MoN2 (P6_3/mmc), lattice parameter a. Want 2.8795 Å, within 0.0030 Å. Will scan pressure. PET-OMat-S+D3(BJ) calculations in UPET. Settings are limited to 0, 5, 10, 15 and 20 GPa. Other values cannot be run.

First run at 15 GPa: 2.8482 Å.
10 GPa is next, because pressure usually shortens the lattice parameters and the value so far is too low. It gives 2.8632 Å.
By a straight line through the last two points, the target lies at about 4.6 GPa. The run at 5 GPa, the closest setting available, gives 2.8790 Å.
The result is within the tolerance. The search is finished after three runs.